Screening crystals that contain aluminium for a target minimum direct gap

Out of 13 crystals that contain aluminium, I wanted one whose minimum direct gap came to 0.5 eV within 0.1 eV. I ran revPBE calculations in Quantum ESPRESSO, one candidate after another. I used structures that had been relaxed beforehand with PBEsol. I already had the mean atomic mass for all candidates:

\begin{tabular}{lr}
\hline
candidate & mean atomic mass (u) \\
\hline
Al4AsP3 (R3m) & 34.5 \\
Al4Sb3As (R3m) & 68.5 \\
Al3SbAsP (Imm2) & 51.4 \\
LaAl2BiO6 (I-42m) & 49.8 \\
BaHfAl2O6 (R32) & 46.6 \\
Al2B2PN3 (P3m1) & 18.6 \\
AlInCu2O4 (P2/m) & 41.6 \\
AlGaB2N4 (P3m1) & 21.8 \\
LaAl2BiO6 (R32) & 49.8 \\
BaAlPO3F2 (P-62c) & 35.2 \\
Al2AsP (R3m) & 40.0 \\
AlGaAu6F12 (R-3m) & 75.3 \\
AlHO2 (Pnma) & 15.0 \\
\hline
\end{tabular}

For crystals that contain aluminium, a higher mean atomic mass had mostly gone with a smaller minimum direct gap in earlier results. I chose candidates with that in mind.

1. My first pick was AlGaAu6F12, with a result of 0.2 eV.
2. The result fell short, so the next pick was Al4Sb3As, which has a lower mean atomic mass (68.5 u). That gave 0.5 eV.

The result was within the tolerance, so the search among the crystals ended here after two runs.